Which of 12 sheets that contain chromium has a maximum atomic spin moment of 2.636 μB, within 0.020 μB? The maximum atomic spin moment is calculated for one candidate at a time with PBE in Quantum ESPRESSO 7.5. Previous calculations have determined the mean nearest-neighbour distance of each candidate. These values are collected in the table below.

```json
[
  {"candidate": "TiCrSe3", "mean nearest-neighbour distance (Å)": 2.54},
  {"candidate": "CrMoPb2Te6", "mean nearest-neighbour distance (Å)": 2.81},
  {"candidate": "CrI2", "mean nearest-neighbour distance (Å)": 2.74},
  {"candidate": "VCr3Br4O4", "mean nearest-neighbour distance (Å)": 2.15},
  {"candidate": "TiCrS3", "mean nearest-neighbour distance (Å)": 2.40},
  {"candidate": "NbCrS4", "mean nearest-neighbour distance (Å)": 2.36},
  {"candidate": "VCrBr2O2", "mean nearest-neighbour distance (Å)": 2.15},
  {"candidate": "TiCrSeS2", "mean nearest-neighbour distance (Å)": 2.41},
  {"candidate": "V3CrBr4O4", "mean nearest-neighbour distance (Å)": 2.15},
  {"candidate": "Mn2CrO6", "mean nearest-neighbour distance (Å)": 1.92},
  {"candidate": "Cr2Si2Te5S", "mean nearest-neighbour distance (Å)": 2.43},
  {"candidate": "CrCoS2Br2", "mean nearest-neighbour distance (Å)": 2.34}
]
```

The choice of candidates is guided by earlier results for sheets that contain chromium: there, a larger mean nearest-neighbour distance mostly comes with a larger maximum atomic spin moment.

The first crystal to be calculated is TiCrSe3, and the result is 2.886 μB. Since the value is too high, a candidate with a smaller mean nearest-neighbour distance is chosen next. This is Cr2Si2Te5S, whose mean nearest-neighbour distance is 2.43 Å, and its result is 2.898 μB. The result for Cr2Si2Te5S moved away from the target, against the rule of thumb, so the mean nearest-neighbour distance is not all that decides the outcome. The search continues. To bring the value down, the next candidate should have a smaller mean nearest-neighbour distance. The choice is CrCoS2Br2, at 2.34 Å, which gives 2.623 μB. That meets the target of 2.636 μB within the tolerance, and the search stops after three runs.